Candidates for a target transverse speed of sound among crystals that contain tellurium

Question: which of 16 crystals that contain tellurium has a transverse speed of sound of 0.8 km/s, within 0.1 km/s? The transverse speed of sound is calculated with SevenNet-0 in SevenNet 0.13.0, one candidate at a time.

Known mean atomic mass of the candidates:

```
candidate           mean atomic mass (u)
Ge6TeSe5 (Cm)                         80
NaBiTe2 (R-3m)                       122
Cd2PbTe2Se (Imm2)                    128
Cd2TeSe (P3m1)                       108
In2TeSe (P4/mmm)                     109
Ag2Te (P2_1/c)                       114
Sc2TeO2 (I4/mmm)                      50
HgSnTeSe (Ima2)                      131
Li2Ga2TeS3 (C2)                       47
Ag2HgSiTe4 (I-42m)                   119
Na2PrTe2F (Cmmm)                      77
ZnCd3Te2Se2 (Cmm2)                   102
Sn3TeSe2 (P-3m1)                     107
Hg2TeSe (P4/mmm)                     152
Cu4SiGeTe6 (Cm)                       93
K2Al2TeSO2 (Pmm2)                     40
```

Earlier results for crystals that contain tellurium show that those with a higher mean atomic mass mostly have a lower transverse speed of sound. This guides the choice of candidates. The first candidate is ZnCd3Te2Se2. Its transverse speed of sound comes out as 1.5 km/s. This is too high, so a crystal with a higher mean atomic mass is next: HgSnTeSe, with a mean atomic mass of 131 u. It gives 0.8 km/s. This meets the target within the tolerance, and the search among the crystals ends here.